Target: a lattice parameter a of 3.094 Å for Ta2C (CdI2 type), with a tolerance of 0.002 Å. The setting to vary is the pressure, and the calculations use PBEsol in the unnamed plane-wave code. The settings available for the runs are 0, 3, 6 and 9 GPa, and no others.

First setting: 6 GPa. Result: 3.073 Å. Our value is too low, and pressure usually shortens the lattice parameters. The search therefore moves to 3 GPa, where we get 3.084 Å. The linear estimate from the last two runs puts the target near 0.3 GPa. We run at 0 GPa, the closest setting available, and get 3.095 Å. That is within the tolerance, and the search ends after three runs.